Which biaxial strain in the (0001) plane puts the strain normal to the plane of Sn3Se2S4 (P-3m1) where we want it

To find the biaxial strain in the (0001) plane that brings the strain normal to the plane of Sn3Se2S4 (P-3m1) to 0.58 % (within 0.10 %), I ran a series of PBE+D3(BJ) calculations with GPAW 26.7.0. The settings available are -1.5, -0.75, +0.75 and +1.5 %. No other values can be run.

A first calculation at -1.5 % comes out at 1.32 %. At this point the result is too high. The physics helps here: a crystal that is stretched in a plane usually gets thinner across it. So +0.75 % is the sensible next step, and it returns -0.80 %. Drawing a straight line through the last two points puts the target near -0.71 %. The closest setting I can use is -0.75 %, and it gives 0.64 %. That meets the target within the tolerance, and the search ends here.

Below is a summary of every calculation mentioned above, listed in the order it was done.

| strain (%) | normal strain (%) |
|---|---|
| -1.5 | 1.32 |
| 0.75 | -0.80 |
| -0.75 | 0.64 |